## A scan over the strain along [001] under uniaxial stress to reach a wanted mean nearest-neighbour distance for MgPd3 (Cmmm)

Our aim is a mean nearest-neighbour distance of 2.7661 Å for MgPd3 (Cmmm), within 0.0005 Å. The setting to vary is the strain along [001] under uniaxial stress, and each run is a PBE calculation in VASP 6.6.1. Runs can be done at -3.6, -2.4, -1.2 and 0 %, but not at any setting in between or beyond.

Our starting point is 0 %, which gives 2.7630 Å. The first run used the setting at one end of the range, and its value came out too low. That leaves only settings on one side, so the next run uses -2.4 %. It gives 2.7690 Å. From a straight line through the two latest results, the target should be reached at about -1.2 %. Running at -1.2 %, the nearest option, gives 2.7660 Å. This lies within the tolerance, and we stop here after three runs.